The question here is at which thickness of a film with (100) faces the density of states near the Fermi level of TiAg (P4/nmm) reaches 0.907 states/eV per atom, within 0.010 states/eV per atom. We'll answer it with PBE calculations in VASP 6.6.1. The runs are limited to 5.8, 7.3, 8.7 and 10.2 Å, with nothing in between.

First try: 7.3 Å, which gives 0.992 states/eV per atom.

We're over the target. To see which way things go, we try 8.7 Å, and that gives 0.909 states/eV per atom. This is close enough to 0.907 states/eV per atom, within the tolerance, so the search is done after two runs.